This section determines the strain along the line at right angles to a shortest lattice vector under uniaxial stress for which HfS2 (single layer) attains a minimum optical phonon frequency of 156.6 cm⁻¹, to within 1.0 cm⁻¹, using MACE-MPA-0 calculations in MACE. Runs can be carried out only at 0, +0.75, +1.5 and +3 %, so the answer has to be found among these settings.

The first calculation, at +1.5 %, gives 151.9 cm⁻¹. The result so far is too low, but with only one point the direction of change is not yet known. A second run at 0 % gives 161.1 cm⁻¹. A straight line through the last two results reaches the target at about +0.73 %. The nearest available setting is +0.75 %, which gives 156.7 cm⁻¹. With this result the target of 156.6 cm⁻¹ is met within the tolerance, and the search ends.